### Finding the isotropic strain at which NaF (rock salt) reaches a set band gap

For NaF (rock salt), the band gap depends on the isotropic strain. Runs with PBE in the unnamed code find the isotropic strain that gives 5.86 eV, within 0.03 eV. Only the settings -3, -2.5, -2, -1.5, -1, -0.5, 0, +1, +1.5, +2, +2.5 and +3 % can be computed.

The first run, at 0 %, gives 6.09 eV.

The value so far is too high. A second run follows at +1 %, to see which way to go. Result: 5.94 eV.

From the last two runs, a straight line puts the target at about +1.53 %. At +1.5 %, the closest setting, the run gives 5.86 eV.

The target 5.86 eV is met within the tolerance. The search ends here.

The runs are collected in the table below. The order is that of execution.

| strain (%) | band gap (eV) |
|---|---|
| 0 | 6.09 |
| 1 | 5.94 |
| 1.5 | 5.86 |